Selecting from crystals of space group P3m1 by elastic constant C11

This section looks for a crystal among 11 crystals of space group P3m1 whose elastic constant C11 is 260 GPa, within 10 GPa. Candidates are calculated one after another with r2SCAN in the unnamed plane-wave code.

Earlier calculations give the volume per atom for every candidate, as listed here.

| candidate | volume per atom (Å³) |
|---|---|
| Ga3InP4 | 21.6 |
| GePbC2 | 15.0 |
| NbAlC2 | 12.5 |
| GaNiCu | 12.2 |
| InAlSb2 | 32.2 |
| Hf2NbC2N | 11.8 |
| AlGa3In2Sb6 | 31.1 |
| BeCdHgSe3 | 24.9 |
| MgTiN2 | 10.9 |
| Zn4SeS3 | 20.4 |
| TaMoN | 12.8 |

The choice of candidates follows a pattern seen in earlier results for crystals of space group P3m1: a larger volume per atom mostly comes with a lower elastic constant C11.

For InAlSb2, the first candidate, the result is 88 GPa. The result falls short of the target. Moving to a smaller volume per atom, the next candidate is Ga3InP4 (21.6 Å³), which gives 149 GPa. With the result too low, GePbC2 follows, having a smaller volume per atom of 15.0 Å³. It gives 264 GPa. That makes it the crystal sought, and the search stops after three runs.